Using the unnamed code at the PBEsol level, we search for the biaxial strain in the (0001) plane that brings the density of LaCuO2 (R-3m) to 5.43 g/cm³ within 0.02 g/cm³. Runs are available at -2.4, -1.2, 0, +1.2 and +2.4 % and at no intermediate values.

The first run, at -2.4 %, gives 5.67 g/cm³. The value so far is too high. Since stretching a crystal usually lowers its density, the next run uses 0 % and gives 5.50 g/cm³. Following a straight line through the latest pair of runs points to roughly +1.0 %. The calculation at +1.2 % returns 5.42 g/cm³. The result agrees with the target of 5.43 g/cm³ within the tolerance, and the search is complete.

The complete sequence of calculations is summarized in the following table, in order of execution.

| strain (%) | density (g/cm³) |
|---|---|
| -2.4 | 5.67 |
| 0 | 5.50 |
| 1.2 | 5.42 |